Finding the biaxial strain in the (001) plane that gives SrF2 (fluorite) its wanted band gap

Calculations with LDA in ABINIT tell us at which biaxial strain in the (001) plane the band gap of SrF2 (fluorite) equals 7.03 eV within 0.01 eV. Only the settings -1.5, 0, +1.5 and +3 % are available for a run, and the search stays within them.

A first run at 0 % returns 7.00 eV.

The result lies below the target, and one run leaves the direction open. We therefore calculate at +1.5 % and find 6.79 eV.

The direction is wrong, so we switch sides and calculate at -1.5 %. The result is 7.03 eV.

This lies within the tolerance, so the search stops after three runs.